## What strain along [010] under uniaxial stress brings the uniaxial stress of Nb3WO8 (C2/m) to a target value

The question is at which strain along [010] under uniaxial stress the uniaxial stress of Nb3WO8 (C2/m) reaches 1.850 GPa, within 0.400 GPa. I answered it with calculations using PBE in CP2K. Keep in mind that calculations could only be done for -1.5, -0.75, +0.75 and +1.5 %.

I began at +1.5 % and got 3.794 GPa. So far the result is too high, and more stretching needs more tensile stress. That points to +0.75 %, and running it gave 1.988 GPa. That matches 1.850 GPa within tolerance, so the search is done.